Among 9 films that contain germanium, we look for one that reaches an ionisation energy of 4.65 eV, within 0.05 eV, calculating each candidate with PBEsol in VASP.

For each candidate, the band gap is already known from earlier calculations:

| candidate | crystal structure | film | band gap (eV) |
|---|---|---|---|
| SiGe2Sn(100) | Pmn2_1 | 6.2 Å, H-capped | 1.3 |
| LiGeBO4(100) | I-4 | 4.5 Å | 2.2 |
| SiGe5C2(11-20) | P3m1 | 7.2 Å | 0.3 |
| Ge7C(11-20) | P3m1 | 7.6 Å | 0.2 |
| GeBi2Te2Se2(10-11) | R-3m | 3.6 Å | 0.3 |
| GeSnTeSe(010) | Cm | 8.4 Å | 0.5 |
| Ge5Te3S2(010) | Cm | 4.0 Å | 1.4 |
| Ge3Sn2Te3Se2(010) | Cm | 8.3 Å | 0.5 |
| PbGeO3(001) | C2/m | 6.7 Å | 1.9 |

Among films that contain germanium, a larger band gap mostly goes with a higher ionisation energy, as earlier results show. The search uses this to choose its candidates. For PbGeO3(001), the first candidate, the calculated ionisation energy is 5.83 eV. The result lies above the target. We therefore turn to SiGe2Sn(100), whose band gap of 1.3 eV is smaller, and obtain 4.66 eV. This crystal is therefore the one the search looks for.